For Mg3ZnO4 (P4/mmm), the strain along [001] under uniaxial stress is varied until the minimum direct gap is 5.53 eV within 0.02 eV. All runs use GLLB-SC in GPAW 26.7.0. All calculations used structures relaxed earlier with PBE. The available settings are limited to -3.6, -2.4, -1.2 and 0 %.

First run at -3.6 %: 5.65 eV.

Run one, at the limit of the range, gave too high a value, which leaves the settings on one side. Of these, -2.4 % is next and yields 5.53 eV. That is close enough to the target, so the search stops here.